Our task is to find, among 12 films that contain tantalum, a crystal whose density of states near the Fermi level is 0.313 states/eV per atom, within 0.020 states/eV per atom. We use PBE in the unnamed code and calculate one candidate after another.

Here is the mean nearest-neighbour distance for each candidate, as found in earlier calculations:

```json
[
  {"candidate": "Ta6CN5(010)", "crystal structure": "Amm2", "film": "13.7 Å", "mean nearest-neighbour distance (Å)": 2.054},
  {"candidate": "TiTaN2(10-10)", "crystal structure": "P-3m1", "film": "5.1 Å", "mean nearest-neighbour distance (Å)": 2.063},
  {"candidate": "TaNi3(100)", "crystal structure": "Pmmn", "film": "8.5 Å", "mean nearest-neighbour distance (Å)": 2.511},
  {"candidate": "TaW2N3(11-20)", "crystal structure": "P-6m2", "film": "5.8 Å", "mean nearest-neighbour distance (Å)": 2.097},
  {"candidate": "TaW2MoN4(11-20)", "crystal structure": "P3m1", "film": "5.7 Å", "mean nearest-neighbour distance (Å)": 2.078},
  {"candidate": "La2ScTaTe2(100)", "crystal structure": "–", "film": "9 Å, Ta at the surface", "mean nearest-neighbour distance (Å)": 2.918},
  {"candidate": "TaWSi2Ge2(100)", "crystal structure": "C2/m", "film": "12.3 Å", "mean nearest-neighbour distance (Å)": 2.640},
  {"candidate": "ZrTaIr2Si2(100)", "crystal structure": "Pmn2_1", "film": "5.8 Å", "mean nearest-neighbour distance (Å)": 2.486},
  {"candidate": "TaWN2(100)", "crystal structure": "Imm2", "film": "7.3 Å", "mean nearest-neighbour distance (Å)": 2.132},
  {"candidate": "Ta2AsP(100)", "crystal structure": "Imm2", "film": "8.4 Å", "mean nearest-neighbour distance (Å)": 2.502},
  {"candidate": "Ti3Ta3Cu2Ru4(10-10)", "crystal structure": "P-3m1", "film": "3.8 Å", "mean nearest-neighbour distance (Å)": 2.474},
  {"candidate": "TaN(11-20)", "crystal structure": "WC type", "film": "8.9 Å", "mean nearest-neighbour distance (Å)": 2.161}
]
```

To choose well, we use what earlier results show for films that contain tantalum, namely that a larger mean nearest-neighbour distance mostly comes with a higher density of states near the Fermi level. We begin with TaW2MoN4(11-20), and the result is 0.775 states/eV per atom. To bring the value down, we go to a crystal with a smaller mean nearest-neighbour distance: Ta6CN5(010), at 2.054 Å. This gives 0.321 states/eV per atom. This is the one we were after, with the target of 0.313 states/eV per atom met, and the search ends after two runs.